The aim is to find, among 10 crystals that contain magnesium, a crystal whose band gap is 1.7 eV within 0.2 eV. We use LDA in the unnamed code and calculate one candidate at a time. From earlier calculations, the candidates have the following volumes per atom.

| candidate | structure | volume per atom (Å³) |
|---|---|---|
| Ca3Mg | P-6m2 | 34.28 |
| MgTe | zinc blende | 32.28 |
| MgSe | rock salt | 19.59 |
| MgF2 | rutile | 10.42 |
| Sr2MgAl3 | P6_3/mmc | 23.61 |
| CaMg | P4/mmm | 28.72 |
| MgO2 | I4/mcm | 8.27 |
| BaMgSbF | P4/nmm | 24.20 |
| MgS | rock salt | 16.87 |
| MgO | rock salt | 8.99 |

In earlier results for crystals that contain magnesium, a larger volume per atom usually came with a smaller band gap. The search makes use of this. The first candidate is CaMg, and its band gap comes out as 0.0 eV. Since the value is too low, we move to Sr2MgAl3, which has a smaller volume per atom (23.61 Å³). The result is 0.0 eV. Too low, so we pick a smaller volume per atom. For MgS, with 16.87 Å³, we get 2.6 eV. A straight line through the last two results puts the target at a volume per atom of about 19.20 Å³. Of the crystals left, MgSe comes nearest, at 19.59 Å³, and gives 1.7 eV. So this is the crystal that matches the target of 1.7 eV, and the search ends.